Among crystals of space group P4mm that contain iron: which crystal has the elastic constant C33 we need

We look for an elastic constant C33 of 302 GPa, within 7 GPa, among 16 crystals of space group P4mm that contain iron. The elastic constant C33 is calculated with SevenNet-l3i5 in SevenNet 0.13.0, one candidate at a time. The table below lists the formation energy for every candidate, taken from earlier calculations.

| candidate | formation energy (eV/atom) |
|---|---|
| Fe2Pd3Pt3 | -0.1929 |
| Sc2TaNbFe2Ru2 | -0.3559 |
| Fe2Co3Pt3 | -0.1396 |
| MnFeNi3Pt3 | -0.1331 |
| ScNbFeRu | -0.3155 |
| TiVMnFe | -0.3612 |
| MnCdFePb | 0.4834 |
| VFeCu2Sb2 | 0.1773 |
| CdFePtPb | 0.2519 |
| Fe3CoNiPt | -0.1386 |
| CdFeIrPb | 0.4772 |
| CdFeCoPb | 0.4631 |
| CrInFeCu | 0.3349 |
| FeCu2MoSb2 | 0.2627 |
| CrFeCu2Sb2 | 0.1778 |
| Fe3NiPtRu | -0.0643 |

Earlier results for crystals of space group P4mm that contain iron show that those with a higher formation energy mostly have a lower elastic constant C33. We use this to guide the choice.

Our first calculation is for Fe2Pd3Pt3. It gives 280 GPa. We are below the target. So we look for a lower formation energy. ScNbFeRu, at -0.3155 eV/atom, gives 147 GPa. This is further from the target than before, even though ScNbFeRu was chosen by the rule of thumb. Clearly the formation energy is not the only thing that matters. We keep going. We are below the target. So we look for a lower formation energy. TiVMnFe, at -0.3612 eV/atom, gives 299 GPa. The search is over after three runs: this crystal is the one we were looking for.